## Tuning the in-plane stress of GdSn3 (Cu3Au type) by biaxial strain in the (001) plane

Goal: find the biaxial strain in the (001) plane that brings the in-plane stress of GdSn3 (Cu3Au type) to -1.073 GPa within 0.100 GPa, using r2SCAN calculations in VASP 6.6.1. I can run the calculation at -2, -1, +1 and +2 % and at no other setting.

The first run, at -1 %, gives -0.377 GPa. It is known that more stretching needs more tensile stress. The value I have is too high, so I stepped to -2 % on the appropriate side and obtained -1.119 GPa.

That is close enough. The answer is -2 %, with -1.119 GPa, found in two runs. If I interpolate between the runs, -1.073 GPa itself would fall at about -1.94 %.